Finding the share of N replaced by C that gives ZrN (rock salt) a chosen density

The aim here is to find the share of N replaced by C at which the density of ZrN (rock salt) reaches 6.948 g/cm³, to within 0.030 g/cm³. This was done with calculations using SevenNet-0 in SevenNet 0.13.0. Because the available runs cover just 0, 25, 50, 75 and 100 %, the question can only be answered to the resolution of these settings.

A first run was made at 50 %, and the result is 6.785 g/cm³. As the value is too low and the right direction is not yet known, the next run was at 25 %. It gives 6.943 g/cm³. This is within the tolerance, so the search ended here.